At which biaxial strain in the (10-10) plane does the density of TaNbC2 (P-6m2) come to 10.864 g/cm³, within 0.030 g/cm³? Runs with PET-OMAD-S in UPET were made to find out. The set of settings was fixed in advance at -1.2, 0, +1.2 and +2.4 %, so runs could be made at these values only.

The first run, at 0 %, gave 11.045 g/cm³. So far the value had been too high. It is known that stretching a crystal usually lowers its density. On that basis +1.2 % was chosen next, and it gave 10.874 g/cm³. With this the target was reached within the tolerance. The search took two runs in total.